Find the biaxial strain in the (001) plane that brings the density of MgZnCd3Te5 (Cm) to 5.051 g/cm³ within 0.008 g/cm³. Calculations use SevenNet-l3i5 in SevenNet. Only -2, -1, 0, +1 and +2 % may be used as settings for the runs.

The first run, at 0 %, gives 5.113 g/cm³. The value so far is too high. Since stretching a crystal usually lowers its density, the next setting to try is +1 %, which gives 5.069 g/cm³. Right direction, but not far enough. The next run, at +2 %, gives 5.028 g/cm³. The target of 5.051 g/cm³ falls between the results for +1 % and +2 %, which are adjacent settings, yet neither result is within the tolerance. We therefore report the closest, +1 %, at 5.069 g/cm³. Linear interpolation between the two places the target at roughly +1.4 %.